At which biaxial strain in the (0001) plane does the strain normal to the plane of Al4Te2SeS (P3m1) reach -0.59 %, within 0.10 %? We answer this with PBE+D3(BJ) calculations in GPAW. We can only run the calculation at -1.6, -0.8, +0.8 and +1.6 %. No other settings are available.

At -1.6 %, the first run gives 1.06 %. The last run gives a value that is too high. The next setting follows from the fact that a crystal that is stretched in a plane usually gets thinner across it. It is -0.8 %, and it gives 0.54 %. A linear estimate puts the target at about +0.94 %. We choose the nearest setting, +0.8 %. The run gives -0.58 %. It is within the tolerance. So three runs were enough to reach the target.